### Electronic permittivity among crystals of space group P321

This entry seeks, among 8 crystals of space group P321, one with an electronic permittivity of 3.8, within 0.1. The electronic permittivity is calculated for one candidate at a time with PBEsol in VASP.

The table lists the band gap for each candidate, known from earlier calculations.

| candidate | band gap (eV) |
|---|---|
| TiGeO4 | 3.743 |
| Rb3Sb2Cl9 | 2.228 |
| CaH12Br2O6 | 4.152 |
| SnSiO4 | 2.231 |
| K3Sb2Cl9 | 2.317 |
| HfTiO4 | 3.549 |
| Cs3Bi2Cl9 | 2.999 |
| Cs3Sb2Cl9 | 2.160 |

Earlier results for crystals of space group P321 show that those with a larger band gap mostly have a lower electronic permittivity. This guides the choice among the candidates.

The first candidate is TiGeO4, with an electronic permittivity of 3.0.

Since the result falls short of the target, K3Sb2Cl9 follows, its band gap being smaller at 2.317 eV. The result is 3.4.

The value is below the target. A candidate with a smaller band gap, Cs3Sb2Cl9 at 2.160 eV, gives 3.8.

The search ends here, since this crystal meets the target of 3.8.